Finding the strain along [001] under uniaxial stress that gives Ba3SnO (Pm-3m) a wanted volume per atom

We determine the strain along [001] under uniaxial stress for which the volume per atom of Ba3SnO (Pm-3m) equals 32.90 Å³ within 0.05 Å³, and we do so by running MACE-MPA-0 calculations in MACE. Only the settings -3, -1.5, 0, +1.5 and +3 % are open to us for calculations.

We begin with a run at +1.5 %, which gives 33.42 Å³. So far the result is too high. We know that stretching a crystal usually gives it more volume. This points to -1.5 %, which yields 32.91 Å³. The result falls within the tolerance, so no further run is needed.